## Controlling the c-axis product of resistivity and mean free path of Ti2Cd (I4/mmm) through the biaxial strain in the (001) plane

Which biaxial strain in the (001) plane brings the c-axis product of resistivity and mean free path of Ti2Cd (I4/mmm) to 27.7 ×10⁻¹⁶ Ω m², within 0.3 ×10⁻¹⁶ Ω m², was established by successive PBEsol calculations with the unnamed plane-wave code. Only the settings -0.8, 0, +0.8 and +1.6 % can be examined, as the runs are restricted to these values.

At +0.8 %, the initial run yields 22.4 ×10⁻¹⁶ Ω m².

The result lies below the target. To find out which way to go, a further run at 0 % was performed, which gives 24.8 ×10⁻¹⁶ Ω m².

The straight line connecting the two latest results crosses the target at about −0.97 %, and the nearest available choice, −0.8 %, gives 27.6 ×10⁻¹⁶ Ω m².

That result falls within the tolerance, which brought the search to an end.